We want the biaxial strain in the (100) plane at which the band gap of BaZnSO (Cmcm) comes to 2.245 eV, give or take 0.006 eV. Calculations with PBE+D3(BJ) in CP2K should tell us. We did not relax the structures in this step. That had already been done with PBEsol. The choice is restricted to the settings we can actually run, which are 0, +1.2, +2.4 and +3.6 %.

The first run, at +1.2 %, gives 2.311 eV. Too high so far. One run is not enough to know which way to go, so a second one at +2.4 % follows, giving 2.357 eV. A linear estimate from the last two points puts the target near −0.5 %, so we run the closest setting, 0 %, and get 2.245 eV. Close enough to the target of 2.245 eV, so we are done after three runs.